Adjusting the biaxial strain in the plane normal to [001] to set the minimum direct gap of Si (diamond)

Calculations with r2SCAN in the unnamed plane-wave code were made to find at which biaxial strain in the plane normal to [001] the minimum direct gap of Si (diamond) would come to 2.65 eV, with a tolerance of 0.01 eV. Calculations could be performed at -1.74, -1.51, -1.04 and 0 %, and at these settings alone.

The first run, at 0 %, gave 2.74 eV. The first run used the extreme setting at one end of the available range, and its value was already too high. Only settings on one side of it could therefore bring the value down, and the next run used -1.51 %, which gave 2.65 eV. With this value inside the tolerance, the search was complete after two runs.